## Finding the share of Sn replaced by Zr that gives SnO2 (rutile) a chosen effective electron mass

Using VASP 6.6.1 with HSE06, we search for the share of Sn replaced by Zr at which SnO2 (rutile) reaches an effective electron mass of 0.22 mₑ, within 0.02 mₑ. Calculations are available only at the following settings: 0, 25, 50 and 75 %.

The first run, at 25 %, gives 0.30 mₑ. This lies above the target. To learn which way the value moves, we add a run at 50 %, and it gives 0.37 mₑ.

Moving in that direction made things worse, so we try 0 % on the opposite side and obtain 0.23 mₑ. This lies close enough to the target, and we stop here.